Calculations with LDA in GPAW 26.7.0, made for one candidate at a time, are to find which of 9 crystals of space group Cc has a formation energy of -0.3863 eV/atom, within 0.0600 eV/atom.

The table below lists the volume per atom of each candidate, taken from calculations made earlier.

| candidate | volume per atom (Å³) |
|---|---|
| Pd4Ge2SnPb | 17.3 |
| Al3BP4 | 17.6 |
| TiSiN2O | 13.9 |
| Zn3SeS2 | 19.4 |
| SiGeN2O | 12.7 |
| Al3GaP4 | 20.1 |
| HfSiN2O | 14.8 |
| ZrSiN2O | 15.0 |
| Nb3AsP2 | 15.8 |

For crystals of space group Cc, previous results indicate that the formation energy is mostly higher where the volume per atom is larger. The search uses this to select candidates.

The first candidate is SiGeN2O, whose formation energy comes out as -1.3514 eV/atom. Since the value is too low, Pd4Ge2SnPb is chosen next for its larger volume per atom of 17.3 Å³. It yields -0.4693 eV/atom. A linear estimate from the last two results places the target near a volume per atom of 17.7 Å³. The closest remaining candidate is Al3BP4, at 17.6 Å³, which yields -0.4153 eV/atom. The result agrees with -0.3863 eV/atom within the tolerance, which identifies this crystal as the one sought.